### Screening crystals that contain oxygen by minimum direct gap

Problem: which of 11 crystals that contain oxygen has a minimum direct gap of 2.140 eV, within 0.100 eV? The minimum direct gap is calculated with PBEsol in GPAW, one candidate at a time.

The following table lists the formation energy of each candidate, known from earlier calculations.

```
candidate  structure  formation energy (eV/atom)
VCdAsO6          P-1                       −1.61
ScIn2BiO6      P-3m1                       −1.91
Zn3TeO6           R3                       −1.34
ScHf2AlO7         C2                       −3.31
ScNbO4          P2_1                       −3.16
KLaHf2O6       I-42m                       −3.29
Sr2SO         P4/mmm                       −2.26
LaLu3Y2O9         Cm                       −3.54
MoTeO6        P4/mbm                       −1.39
YPO4        I4_1/amd                       −3.10
Ca2WTeO8         I-4                       −2.27
```

For crystals that contain oxygen, earlier results indicate that the minimum direct gap is mostly smaller where the formation energy is higher. The choice of candidates follows this trend.

First candidate: YPO4, with 6.041 eV. Too high, so a higher formation energy is chosen: Zn3TeO6, at −1.34 eV/atom. Result: 1.212 eV. Linear estimate: formation energy about −1.68 eV/atom. Nearest remaining candidate: VCdAsO6, −1.61 eV/atom. Result: 1.483 eV. A straight line through the last two results puts the target at a formation energy of about −2.26 eV/atom. Of the remaining candidates, Sr2SO comes nearest (−2.26 eV/atom). It gives 2.134 eV. The tolerance is met, and the search ends with this crystal.